Runs with r2SCAN+D3(BJ) in VASP determine the biaxial strain in the (0001) plane at which Se (P3_221) has an in-plane stress of 0.19 GPa, within 0.02 GPa. Runs are possible at -1, -0.5, +0.5 and +1 % only.

At -0.5 %, the first calculation gives -0.10 GPa. The value so far is too low. Since more stretching needs more tensile stress, the search moves to +0.5 %, which gives 0.10 GPa. A linear estimate from the last two runs puts the target near +0.95 %. The run at +1 %, the closest setting available, gives 0.19 GPa. The value falls within the tolerance of the target, which ends the search.

The table below lists every run described above, in the order of execution.

| strain (%) | in-plane stress (GPa) |
|---|---|
| -0.5 | -0.10 |
| 0.5 | 0.10 |
| 1 | 0.19 |